**Setting the lattice parameter a of V4CN3 (P3m1) by variation of pressure**

The question is at which pressure the lattice parameter a of V4CN3 (P3m1) reaches 3.0398 Å, within 0.0020 Å. Calculations with SevenNet-l3i5 in SevenNet are used to answer it. Calculations could be carried out only at the following settings: 0, 1.5, 3 and 4.5 GPa.

A first calculation was made at 0 GPa. It gave 3.0618 Å. It is known that pressure usually shortens the lattice parameters. As the present value is too high, the search moved to 3 GPa, which gave 3.0394 Å. This result falls within the accepted tolerance around the target of 3.0398 Å. No further setting was tested.